Sought: a crystal, out of 12 crystals of four elements, whose minimum direct gap is within 0.080 eV of 1.293 eV. Method: PBE. Program: VASP 6.6.1. One candidate per run.

For each candidate, the volume per atom from earlier calculations is as follows.

```
candidate	structure	volume per atom (Å³)
Al2GaInN4	P-4m2	12.1
La2HgSnO6	R-3	15.5
RbZr2InO6	I-42m	13.7
Ba2Hf2SO5	Pmmm	16.7
Cd4TeSe2S	Cm	30.4
Ba2CaHf3O9	Amm2	14.5
BaCdSbF	P4/nmm	26.6
YGa6InN8	P-42m	13.0
MgCd2HgS4	Amm2	25.5
ScGa2In3N6	P3m1	14.4
ZnIn4CdO8	F-43m	13.9
Zn3Cd3TeS5	P3m1	24.6
```

In earlier results for crystals of four elements, volume per atom and minimum direct gap mostly move in opposite directions, with a larger volume per atom corresponding to a smaller minimum direct gap. Candidates are chosen accordingly.

ScGa2In3N6 is taken first. Result: 0.444 eV.

Below target, so the next choice is Al2GaInN4, with a smaller volume per atom of 12.1 Å³. It yields 1.622 eV.

A straight line through the last two results puts the target at a volume per atom of about 12.7 Å³. Of the remaining candidates, YGa6InN8 comes nearest (13.0 Å³). It gives 1.256 eV.

With a deviation from 1.293 eV inside the tolerance, this crystal is the one sought.